This section finds the pressure at which B2PN (Cmm2) has a density of 2.552 g/cm³, within 0.020 g/cm³. The runs use PET-OMAD-S+D3(BJ) in UPET 0.3.1. Values can be obtained at 0, 1.5, 3, 4.5 and 6 GPa, but not in between.

The search starts at 0 GPa. This gives 2.262 g/cm³.

The next run uses 3 GPa and gives 2.488 g/cm³. This choice follows from the last result, which was too low, and from the fact that pressure raises the density.

By a linear estimate from the last two runs, the target lies at about 3.8 GPa. The next run is at 4.5 GPa, the closest setting. It gives 2.562 g/cm³.

This lies close enough to the target of 2.552 g/cm³. The search stops after three runs.